The aim is to find the biaxial strain in the (001) plane for which LaS (rock salt) has a density of 5.673 g/cm³, with a tolerance of 0.020 g/cm³. Each run is a calculation with PET-OMAD-S in UPET. Results can be looked up for the settings -2, -1, 0, +1 and +2 %, but not for any intermediate setting.

The search begins with a run at 0 %. The result is 5.747 g/cm³.

At this point the result is too high. It is known that stretching a crystal usually lowers its density. The search therefore continues with +1 %, and the value becomes 5.671 g/cm³. Since this is within the tolerance, the search is complete.